# Tuning the mean nearest-neighbour distance of Si6Ge7Sn (C2) by changing the biaxial strain in the (100) plane

For Si6Ge7Sn (C2), we looked for the biaxial strain in the (100) plane at which the mean nearest-neighbour distance was 2.4168 Å, give or take 0.0010 Å. We ran PBEsol in the unnamed plane-wave code at one setting after another. We restricted ourselves to -1, -0.5, 0, +0.5 and +1 %, because no calculations could be carried out at any other setting.

We began with a run at 0 %, which gave 2.4129 Å. We were too low at this stage. Since stretching a crystal usually moves its atoms apart, we moved to +0.5 %, on the side that should correct this. That run gave 2.4175 Å. This was within the tolerance, so the search stopped here.